The aim is to find the biaxial strain in the (001) plane that brings the mean nearest-neighbour distance of Mg5Cd2O7 (I4/mmm) to 2.093 Å within 0.001 Å, using PET-MAD-S 1.6 calculations performed in UPET. The available runs are restricted to the settings -3, -1.5, 0, +1.5 and +3 %.

Starting at +3 %, the calculation returns 2.083 Å. Because the initial run was made at the extreme setting and its value was too low, the search could continue in one direction only. At 0 % the value is 2.095 Å. The target is bracketed by the runs at 0 % and +3 %. The next run, at +1.5 %, gives 2.093 Å. The result agrees with the target of 2.093 Å within the tolerance, so no further run is needed.